# Which strain along [11-20] under uniaxial stress gives Al3As2P (P3m1) the band gap we want

What strain along [11-20] under uniaxial stress puts the band gap of Al3As2P (P3m1) at 1.18 eV? Within 0.02 eV is good enough. We try settings one by one with PBE in VASP 6.6.1. Runs are possible at -3, -2, -1 and 0 %. That's the full list.

Let's begin at -2 %. We get 1.22 eV.

We're above the target. Which way to move? One run can't say. So we try -3 %, and get 1.12 eV.

-3 % and -2 % are neighbours. The target of 1.18 eV lies between their results. Neither result is within the tolerance, though. The closest is -2 %, with 1.22 eV. A straight line between the two reaches 1.18 eV at about -2.4 %.